Which of these 13 crystals that contain titanium comes to a formation energy of -0.7628 eV/atom within 0.1000 eV/atom? Candidates are taken one at a time, with MACE-MPA-0 calculations in MACE. Earlier calculations give the following values of mean nearest-neighbour distance for the candidates.

| candidate | structure | mean nearest-neighbour distance (Å) |
|---|---|---|
| HfTiGe2O8 | I-4 | 1.842 |
| Ti8Si5Ge3 | Cm | 2.535 |
| TiCu2Mo | Pmn2_1 | 2.598 |
| TiSi2Ge4SnO16 | Pmm2 | 1.855 |
| La4Ti3O12 | R-3 | 2.035 |
| BaSrHfTiO6 | P4mm | 2.170 |
| TiTa5C6 | Cmmm | 2.215 |
| LaTiNO2 | Pmma | 2.086 |
| TiTaSe4 | Cmmm | 2.528 |
| TiNi2MoSi4 | P2/m | 2.393 |
| Ti2SnPbSe6 | P4/mmm | 2.676 |
| TiNbO4 | I-4m2 | 2.012 |
| YScTi2O6 | P-3m1 | 2.039 |

Among crystals that contain titanium, a larger mean nearest-neighbour distance has mostly gone with a higher formation energy in earlier results. The search uses this as a guide.

First up is BaSrHfTiO6, which gives -3.3802 eV/atom.

Since that is too low, Ti2SnPbSe6 is run next for its larger mean nearest-neighbour distance (2.676 Å). It gives -0.5691 eV/atom.

Linear estimate from the last two results: a mean nearest-neighbour distance of about 2.641 Å. The closest remaining candidate is TiCu2Mo, at 2.598 Å, which gives 0.1314 eV/atom.

Against expectation, TiCu2Mo lands further from the target. Mean nearest-neighbour distance is evidently not the only factor, and the search continues. Since that is too high, TiNi2MoSi4 is run next for its smaller mean nearest-neighbour distance (2.393 Å). It gives -0.4197 eV/atom.

On a straight line through the last two results, the target would lie at a mean nearest-neighbour distance of roughly 2.265 Å. Among the remaining candidates TiTa5C6 comes closest, with 2.215 Å. It gives -0.7164 eV/atom.

This crystal is the one sought, and the search ends.